**A search of selenium-doped crystals for a given change in volume per atom**

The task is to find, among 11 selenium-doped crystals, one with a change in volume per atom of 10.7 %, within 0.2 %. Candidates are calculated one by one with MACE-MPA-0+D3(BJ) in MACE. We start from earlier calculations of the distance to the site's neighbours. The table gives it for every candidate.

```
candidate   crystal structure                      defect  mean distance to neighbours (Å)
BiI                      C2/m  Se-doped, cell of 24 atoms                             2.76
Rb2IBr                 P4/mmm  Se-doped, cell of 32 atoms                             3.35
MoTeS                   P-3m1  Se-doped, cell of 24 atoms                             2.55
GaIn5As2N4               P31m  Se-doped, cell of 36 atoms                             2.63
MgWO4                    P2/c  Se-doped, cell of 24 atoms                             2.36
Ba2BrClF2                P4mm  Se-doped, cell of 24 atoms                             3.41
Ti4Bi2O11                C2/m  Se-doped, cell of 34 atoms                             2.53
LiCl                rock salt  Se-doped, cell of 54 atoms                             2.54
BiSb3Te5S                 R3m  Se-doped, cell of 40 atoms                             2.84
GaSBr                    Pmmn  Se-doped, cell of 24 atoms                             2.43
AlCuO2               P6_3/mmc  Se-doped, cell of 32 atoms                             2.42
```

Earlier results for selenium-doped crystals show that a larger distance to the site's neighbours mostly goes with a smaller change in volume per atom. This guides the choice among these candidates.

We start with Se-doped Rb2IBr, which gives 0.8 %. This is too low. The next candidate should have a smaller distance to the site's neighbours. Se-doped MgWO4, at 2.36 Å, gives 10.7 %. Its result lies within the tolerance of the target value, 10.7 %. This crystal is the one sought.